### Targeting a prescribed volume per atom of MoN (P6_3/mmc) via the biaxial strain in the (0001) plane

We determine the biaxial strain in the (0001) plane at which the volume per atom of MoN (P6_3/mmc) reaches 9.52 Å³ within 0.02 Å³, using LDA calculations in the unnamed plane-wave code. Calculations are available only at the following settings: -1, 0, +1 and +2 %.

The first setting, 0 %, yields 9.65 Å³. It is known that stretching a crystal usually gives it more volume. As the value so far is too high, the search moves to -1 %, which gives 9.51 Å³. As this is within tolerance of the target value, no further runs are needed.